## Finding the strain along [010] under uniaxial stress that gives W3MoSe6S2 (Pm) the wanted volume per atom

The question for this entry: at which strain along [010] under uniaxial stress does the volume per atom of W3MoSe6S2 (Pm) reach 18.28 Å³, within 0.03 Å³? We answer it with GFN1-xTB calculations in tblite 0.8.0. Runs are possible only at -1.5, 0, +1.5 and +3 %.

We start at 0 % and get 18.50 Å³. Our last value was too high, and since stretching a crystal usually gives it more volume, we know where to look next. The run at -1.5 % gives 18.29 Å³. That is close enough to 18.28 Å³ to count, so the search ends after two runs.